Target: a volume per atom of 16.638 Å³ for TiAl (P4/mmm), with a tolerance of 0.030 Å³. We vary the biaxial strain in the (001) plane and calculate each case with PBE in VASP. The settings we can actually compute are -1.5, 0, +1.5 and +3 %, and no others.

The first calculation is at +1.5 %, and it gives 16.457 Å³. So far the result is too low. The physics helps here: stretching a crystal usually gives it more volume. Following that, we run +3 % and obtain 16.627 Å³. That is inside the tolerance. No further runs are needed.